**Screening of crystals that contain phosphorus for a target mean nearest-neighbour distance**

Among 14 crystals that contain phosphorus, a crystal with a mean nearest-neighbour distance of 2.9048 Å within 0.0500 Å is sought. The mean nearest-neighbour distance is calculated for one candidate at a time, with BLYP in SIESTA.

Each candidate is listed below with its known mean atomic mass.

| candidate | structure | mean atomic mass (u) |
|---|---|---|
| MoP | WC type | 63 |
| Sc2PI3 | P4/mmm | 84 |
| LiFeP | P4/nmm | 31 |
| Li4CdP2 | R-3m | 29 |
| Zn2PCl | P-4m2 | 49 |
| Al2PN | P3m1 | 25 |
| LiNiP | P4/nmm | 32 |
| Na3P | P6_3/mmc | 25 |
| Al4AsP3 | R3m | 34 |
| Nb4AsP3 | C2 | 67 |
| LiMgP | P4/nmm | 21 |
| Li3PO4 | Pmn2_1 | 14 |
| BPO4 | I-4 | 18 |
| YSc2P3 | P4/mmm | 45 |

For crystals that contain phosphorus, earlier results indicate that the mean nearest-neighbour distance is mostly larger where the mean atomic mass is higher. Candidates are chosen accordingly. The first candidate is Li4CdP2, with a calculated mean nearest-neighbour distance of 2.5519 Å. As the last value lies below the target, Zn2PCl, with a higher mean atomic mass of 49 u, follows. It yields 2.5078 Å. The result for Zn2PCl moved away from the target, against the rule of thumb, so the mean atomic mass is not all that counts. The search is continued. With the result too low, Nb4AsP3 is calculated next, as its mean atomic mass of 67 u is higher. The value obtained is 2.5954 Å. A higher mean atomic mass is sought because the last value is too low. The candidate Sc2PI3 (84 u) is taken and gives 2.8839 Å. This result is close enough to 2.9048 Å, and the crystal is taken as the one sought. In total, four runs were made.